This section asks one question. What biaxial strain in the (001) plane gives NaLiC2 (C2/c) a strain normal to the plane of 0.758 %, within 0.100 %? Runs with PBE in VASP settle it. We can compute results at -1.5, -0.75, +0.75 and +1.5 %, and at no other setting.

The first run, at +1.5 %, gives -1.347 %.

A value that is too low calls for a change of setting. Since a crystal that is stretched in a plane usually gets thinner across it, the change went toward +0.75 %. This gave -0.680 %.

Drawing a straight line through the last two results gives about -0.87 %. The run at -0.75 %, the nearest setting, yields 0.708 %.

This meets the target of 0.758 % within the tolerance. The search ends after three runs.